Using r2SCAN in the unnamed plane-wave code, we calculated the formation energy of one candidate at a time, looking among 12 crystals of three elements for a value of -2.28 eV/atom within 0.08 eV/atom.

The mean atomic mass of each candidate was already known and was listed in the table below.

```
candidate  structure  mean atomic mass (u)
Rb3Ag3Bi2      P-6m2                124.75
K4ZnP2          R-3m                 40.53
Nb3VN4          Pmm2                 48.21
Ta5Nb3C8        R-3m                 79.97
Zr2SiN3        P-3m1                 42.09
KMgBi         P4/nmm                 90.79
SnSiO4            P2                 35.13
ZrHf2C3        P-3m1                 80.71
Mg2NbO3         Immm                 31.59
TaW2Si6         Fmmm                 79.68
NiPtGe2       Pmc2_1                 99.76
NbMo3N4       P4/mmm                 54.60
```

For crystals of three elements, earlier results indicated that a higher mean atomic mass mostly went with a higher formation energy. We used this to choose among the candidates. The first candidate was Nb3VN4, whose formation energy came out as -1.27 eV/atom. The last value exceeded the target, so Mg2NbO3, with its lower mean atomic mass of 31.59 u, was calculated next, giving -2.33 eV/atom. This crystal met the target within the tolerance, and the search ended after two runs.